Which of 13 films with (010) faces has an ionisation energy of 6.308 eV, within 0.090 eV? The ionisation energy is calculated with PBE in GPAW, one candidate at a time. These calculations start from structures that had already been relaxed with PBEsol. For each candidate, the band gap is available from earlier calculations, as listed here.

```
candidate	crystal structure	film	band gap (eV)
SiGeN2O(010)	Cc	11.3 Å	2.511
ZnCdF4(010)	Cmmm	14.0 Å	2.674
Al6SbAsP4(010)	Cm	17.9 Å	0.588
SiO2(010)	Cc	13.1 Å	1.725
Al2GaInS6(010)	Cm	5.5 Å	1.842
Hg2SeS(010)	Cm	8.5 Å	0.959
GaHO2(010)	Pnma	7.4 Å	2.603
AlGa4InAs2P4(010)	Cm	11.9 Å	0.865
Si2GeN4(010)	P2_1/m	6.0 Å	1.691
Al2AsP(010)	Pmc2_1	20.4 Å	1.386
ZrS2(010)	P2_1/c	6.3 Å	0.875
BaH2(010)	Pnma	6.2 Å	2.579
V2SO4(010)	–	12 Å, S at the surface	1.022
```

Earlier calculations on films with (010) faces show that the ionisation energy mostly increases with the band gap. This rule, which we apply only to films with (010) faces, guides the choice.

Our first choice is V2SO4(010), which gives 6.603 eV.

This is too high, so we turn to a crystal with a smaller band gap: AlGa4InAs2P4(010), with 0.865 eV. It gives 5.127 eV.

From a straight line through the last two results we estimate a band gap of 0.991 eV. The nearest candidate left is Hg2SeS(010), with 0.959 eV, giving 5.505 eV.

The last step is to compare the remaining candidates with the range the search now calls for. By the search rule and the results so far, a band gap between 0.959 eV and 1.022 eV is needed to reach 6.308 eV. None of the untried candidates has one. With three runs made in total, the search ends, and the closest result belongs to V2SO4(010), with 6.603 eV.